## Si7C (P3m1): choice of pressure for a target density

LDA calculations in SIESTA are used to find the pressure that gives Si7C (P3m1) a density of 2.54 g/cm³. A result within 0.01 g/cm³ counts as a match. Calculations can be run at 0, 1.5, 3 and 6 GPa and at no other settings.

The first calculation is done at 3 GPa. It gives 2.57 g/cm³.

The value so far is too high. It is known that pressure raises the density. The next setting is therefore 0 GPa. It gives 2.50 g/cm³.

A linear estimate from the last two runs puts the target near 1.7 GPa. The run is made at 1.5 GPa, the closest available setting. The result is 2.54 g/cm³.

This is within the tolerance of the target. The search ends.